Strain along [0001] under uniaxial stress as a control on the density of Ti2SnC (P6_3/mmc)

I now ask what strain along [0001] under uniaxial stress brings the density of Ti2SnC (P6_3/mmc) to 6.547 g/cm³, allowing a tolerance of 0.007 g/cm³. To find out, I carried out a series of LDA calculations in VASP. The available data are limited to the settings -2, -1, 0, +1 and +2 %.

At 0 %, the starting point, the result is 6.587 g/cm³. The value so far is too high. Since stretching a crystal usually lowers its density, I move to +1 %, which gives 6.550 g/cm³. This meets the target of 6.547 g/cm³ within the tolerance, which concludes the search.